Biaxial strain in the (0001) plane needed for B2PN (R3m) to reach a target volume per atom

The task was to find the biaxial strain in the (0001) plane at which the volume per atom of B2PN (R3m) reached 8.29 Å³, within 0.02 Å³. This was determined with LDA calculations in Quantum ESPRESSO. No runs could be made outside the settings -2.4, -1.6, -0.8 and 0 %.

The first run, at 0 %, gave 8.54 Å³. The last result was too high. The next setting, −0.8 %, was chosen on the side indicated by the fact that stretching a crystal usually gives it more volume. It gave 8.42 Å³. The last two runs, joined by a straight line, indicated about −1.67 %. At −1.6 %, the closest available, the result was 8.30 Å³. This was within the tolerance, and the search ended after three runs.